At which share of Ti replaced by Ta does the density of states near the Fermi level of TiSi (Cmmm) reach 0.600 states/eV per atom, within 0.007 states/eV per atom? This is answered with PBE calculations in VASP. The calculations are limited to 0, 25, 50, 75 and 100 %, and no other settings are possible.

Starting at 50 %, the value comes out as 0.535 states/eV per atom. This is too low, and one run does not show which way to go, so a second run is made at 25 %. It gives 0.603 states/eV per atom. That is close enough to the target 0.600 states/eV per atom, and the search ends after two runs. If the runs are interpolated, the value 0.600 states/eV per atom is reached at roughly 26.1 %.